# Au (fcc): search over share of Au replaced by Pd for a target volume per atom

Target for Au (fcc): a volume per atom of 15.6 Å³, within 0.1 Å³. I change the share of Au replaced by Pd and calculate each setting with EAM in LAMMPS. For this, I am restricted to runs at 0, 12.5, 62.5, 75 and 100 %.

At 0 % the result is 17.0 Å³. My starting point was already at the end of the range, and the result there was too high. That leaves only one direction to go, so the next run was 62.5 %, which gave 15.6 Å³. That matches 15.6 Å³ within tolerance. Done.